The target is an effective electron mass of 0.15 mₑ, within 0.03 mₑ, among 13 crystals of space group Fd-3m. Each candidate's effective electron mass is calculated in turn with PBE in GPAW.

Previous calculations provide the band gap for all candidates, as follows:

```
candidate,band gap (eV)
Hf3N4,0.94
Ta2Zn2O7,1.65
SrSnSe2,1.48
NaBiSe2,1.37
Ta2Pb2O7,1.63
Nb2Pb2O7,1.07
TiO2,3.26
Si3N4,3.33
Ca2Ta2O7,2.31
Pb2SeS,0.40
Sr2Ta2O7,1.66
SiO2,5.31
Zr3N4,0.61
```

Among crystals of space group Fd-3m, a larger band gap has mostly gone with a larger effective electron mass in earlier results. That guided the choice here. I started with Ta2Pb2O7. Its effective electron mass comes out as 1.03 mₑ. Since the value is too high, the next choice is Pb2SeS, whose band gap is smaller at 0.40 eV. The result is 0.13 mₑ. That meets the target of 0.15 mₑ, and the search stops after two runs.